### Which strain along [0001] under uniaxial stress gives the wanted volume per atom for Li4TaCo3O8 (R-3m)

Target: a volume per atom of 8.90 Å³ for Li4TaCo3O8 (R-3m), within 0.01 Å³. The setting to vary is the strain along [0001] under uniaxial stress. All runs use PBEsol in VASP 6.6.1. Only -4.5, -3, -1.5 and 0 % can be used. Other settings are not available for runs.

The search starts at 0 %. The result is 8.98 Å³. So far the result is too high. Since stretching a crystal usually gives it more volume, the search moves to −3 %. That run gives 8.82 Å³.

The last two runs suggest, on a straight line, a setting of about −1.5 %. The nearest available one is −1.5 %. At −1.5 %, the value is 8.90 Å³. This lies within the tolerance. The search took three runs.